The task: find the strain along [1-100] under uniaxial stress at which the volume per atom of NaSn2As2 (R-3m) comes to 25.53 Å³, within 0.01 Å³. The runs use PBEsol in VASP 6.6.1. Only a limited set of settings is available. It consists of -1.5, -0.75, 0, +0.75 and +1.5 %.

The first run, at 0 %, gives 25.46 Å³. Here the result is too low. It is known that stretching a crystal usually gives it more volume. Following this, we try +1.5 %. It yields 25.61 Å³. By a straight line through the last two points, the target lies at about +0.70 %. The run at +0.75 %, the nearest setting, gives 25.53 Å³. It meets the tolerance. In total the search took three runs.